Problem: at which pressure does the lattice parameter c of NaPTeSe (P3m1) reach 7.061 Å, to within 0.020 Å? This is answered by calculations with PBEsol in GPAW. Calculations can only be run at the following settings: 0, 1.5, 3 and 4.5 GPa.

We start at 4.5 GPa and obtain 6.869 Å. At present the value is too low. It is known that pressure usually shortens the lattice parameters, so the search moves to 1.5 GPa. This gives 7.074 Å. The result agrees with the target of 7.061 Å within the tolerance, so no further runs are needed. By interpolation, the setting for exactly 7.061 Å is about 1.69 GPa.